At which share of Hf replaced by Nb does the volume per atom of HfN (rock salt) reach 11.09 Å³, within 0.04 Å³? Calculations with PBEsol in VASP answer this. Values are available at 0, 25, 50, 75 and 100 %. Other settings have no entries.

The first run, at 75 %, gives 10.70 Å³.
This is below the target, and the direction is not yet known. The next run is at 50 % and gives 10.91 Å³.
A straight line through the last two runs reaches the target at about 29 %. The nearest available setting is 25 %. It gives 11.11 Å³.
This matches the target of 11.09 Å³ within the tolerance. The search stops after three runs.